At which share of Cl replaced by Br does the volume per atom of CsCdCl3 (cubic perovskite) reach 35.3 Å³, within 0.3 Å³? We answer this with LAK calculations in VASP. The choice is limited to 0, 33.3, 66.7, 83.3 and 100 %. A run at a setting in between is not possible.

The first run, at 66.7 %, gives 33.2 Å³. The result is too low, and one run cannot tell us which way to move. At 83.3 % we get 34.2 Å³.

The last step went the right way, but not far enough. So we go on to 100 %. It gives 35.1 Å³. This meets the target. The search is over after three runs.